For 10 crystals that contain ruthenium, a phonon-limited resistivity at 300 K of 29.8 μΩ cm is sought, within 0.8 μΩ cm. One candidate at a time is calculated, using PBEsol in the unnamed code.

For each candidate, Drude plasma energy has already been calculated. The results are given in the table.

```
candidate          Drude plasma energy (eV)
RuB2 (Pmmn)                             3.6
Ta2CuRu (P4mm)                          3.9
TaAl2Ru3 (P4/mmm)                       4.9
TiTaRu2 (Heusler)                       5.1
TiCuAgRu (I-4m2)                        2.7
TiAlNiRu (P4mm)                         3.6
IrRu (P-3m1)                            8.0
NiRhRu2 (P3m1)                          6.5
AgRh2Ru (P3m1)                          5.8
LaRuSi3 (I4mm)                          4.2
```

It has been found for crystals that contain ruthenium that, where the Drude plasma energy is higher, the phonon-limited resistivity at 300 K is mostly lower. This guides the search.

First, NiRhRu2 is calculated. The result is 12.0 μΩ cm. Too low a value is found. Next comes RuB2, whose Drude plasma energy is lower, at 3.6 eV. The result is 29.9 μΩ cm. With this crystal, the search is complete after two runs.